**Search over biaxial strain in the (001) plane for a target volume per atom of KLaSn2O6 (P4/mmm)**

Calculations with r2SCAN in VASP 6.6.1 were used to find the biaxial strain in the (001) plane giving KLaSn2O6 (P4/mmm) a volume per atom of 13.57 Å³, within 0.02 Å³. No runs were possible between or beyond the listed settings, which were 0, +0.8, +1.6 and +2.4 %.

The run at +2.4 % came first and gave 13.89 Å³. Because stretching a crystal usually gives it more volume and the value so far was too high, the setting +0.8 % was tried next. It gave 13.58 Å³. The result fell within the tolerance, and no further runs were needed.